Target: a change in volume per atom of 1.90 % ± 0.10 %, among 17 silver-doped crystals. Each change in volume per atom is calculated individually with PET-OMat-S in UPET 0.3.1. Earlier calculations give the following values of distance to the site's neighbours for the candidates.

```json
[
  {"candidate": "MgZnO2", "crystal structure": "C2/m", "defect": "Ag-doped, cell of 36 atoms", "mean distance to neighbours (Å)": 2.30},
  {"candidate": "Mg4GaBi", "crystal structure": "R-3m", "defect": "Ag-doped, cell of 24 atoms", "mean distance to neighbours (Å)": 3.07},
  {"candidate": "TaPd3", "crystal structure": "I4/mmm", "defect": "Ag-doped, cell of 36 atoms", "mean distance to neighbours (Å)": 2.82},
  {"candidate": "Ti2Ni", "crystal structure": "antifluorite", "defect": "Ag-doped, cell of 24 atoms", "mean distance to neighbours (Å)": 2.72},
  {"candidate": "CaHf2PbO6", "crystal structure": "Imm2", "defect": "Ag-doped, cell of 40 atoms", "mean distance to neighbours (Å)": 2.61},
  {"candidate": "Mg2Ge", "crystal structure": "antifluorite", "defect": "Ag-doped, cell of 24 atoms", "mean distance to neighbours (Å)": 2.82},
  {"candidate": "Rb2Mg2BiSb", "crystal structure": "P4mm", "defect": "Ag-doped, cell of 24 atoms", "mean distance to neighbours (Å)": 3.03},
  {"candidate": "CoCuSi4", "crystal structure": "R-3m", "defect": "Ag-doped, cell of 24 atoms", "mean distance to neighbours (Å)": 2.53},
  {"candidate": "ZrCd2", "crystal structure": "cubic Laves", "defect": "Ag-doped, cell of 24 atoms", "mean distance to neighbours (Å)": 2.80},
  {"candidate": "Mg2SiO4", "crystal structure": "spinel", "defect": "Ag-doped, cell of 56 atoms", "mean distance to neighbours (Å)": 2.25},
  {"candidate": "MnAl2FeRh4", "crystal structure": "P4/mmm", "defect": "Ag-doped, cell of 32 atoms", "mean distance to neighbours (Å)": 2.66},
  {"candidate": "FeNi6Pt", "crystal structure": "P4/mmm", "defect": "Ag-doped, cell of 32 atoms", "mean distance to neighbours (Å)": 2.60},
  {"candidate": "Cu2GeO4", "crystal structure": "I4_1/amd", "defect": "Ag-doped, cell of 28 atoms", "mean distance to neighbours (Å)": 2.13},
  {"candidate": "LiCdPt6", "crystal structure": "P4/mmm", "defect": "Ag-doped, cell of 32 atoms", "mean distance to neighbours (Å)": 2.83},
  {"candidate": "Zn5CdO6", "crystal structure": "P3m1", "defect": "Ag-doped, cell of 48 atoms", "mean distance to neighbours (Å)": 2.26},
  {"candidate": "Cu2HgSiTe4", "crystal structure": "I-42m", "defect": "Ag-doped, cell of 40 atoms", "mean distance to neighbours (Å)": 2.80},
  {"candidate": "MgZn3O4", "crystal structure": "P3m1", "defect": "Ag-doped, cell of 32 atoms", "mean distance to neighbours (Å)": 2.24}
]
```

Among silver-doped crystals, a larger distance to the site's neighbours has mostly gone with a smaller change in volume per atom in earlier results. The search uses this to pick candidates.

1. Starting with Ag-doped ZrCd2, we obtain a change in volume per atom of −0.55 %.
2. Too low. The next candidate, Ag-doped MgZnO2, has a smaller distance to the site's neighbours of 2.30 Å and gives 1.88 %.

The search therefore ends here, with this crystal as the one sought.